The mean nearest-neighbour distance of CdSe (wurtzite) depends on the biaxial strain in the (0001) plane, and Stillinger-Weber runs in LAMMPS 22 Jul 2025 are used to find where it reaches 2.6201 Å, within 0.0001 Å. Calculations can be performed at -0.75, 0, +0.75 and +1.5 % only.

At 0 %, the first run yields 2.6197 Å. The current value is too low. Since stretching a crystal usually moves its atoms apart, the next run uses +1.5 %, which gives 2.6201 Å. The result matches the target 2.6201 Å within the tolerance, so no further runs are needed.